Target: a mean nearest-neighbour distance of 1.94 Å for RuO2 (rutile), within 0.01 Å. The setting to vary is the biaxial strain in the (001) plane. All runs use r2SCAN in VASP. Only -3, -2, -1 and 0 % can be used. Other settings are not available for runs.

A first calculation at -3 % gives 1.90 Å. The value so far is too low. It is known that stretching a crystal usually moves its atoms apart. The next setting is therefore -2 %. It gives 1.91 Å. The target is still ahead in the same direction. The next setting is 0 %. It yields 1.94 Å. The target is met at 0 %, with 1.94 Å. In all, three runs were made.